The question is which biaxial strain in the (001) plane gives Mg6Te5Se (Cmmm) a mean nearest-neighbour distance of 2.865 Å, with a tolerance of 0.002 Å. MACE-MPA-0 calculations in MACE settle it. Only the settings 0, +0.8, +1.6 and +2.4 % are available for calculation, and no values in between can be run.

A first run at 0 % yields 2.886 Å. The first run used the setting at one end of the range, and its result was too high. Only settings on one side remain, so the next run used +0.8 %, which gave 2.879 Å. A linear estimate puts the target at roughly +2.40 %, so the next run is at +2.4 %, the closest setting. It gives 2.851 Å. By a straight line through the last two runs, the target lies at about +1.60 %. Taking the nearest setting, +1.6 %, the result is 2.865 Å. Since the result is within the tolerance, the search ends.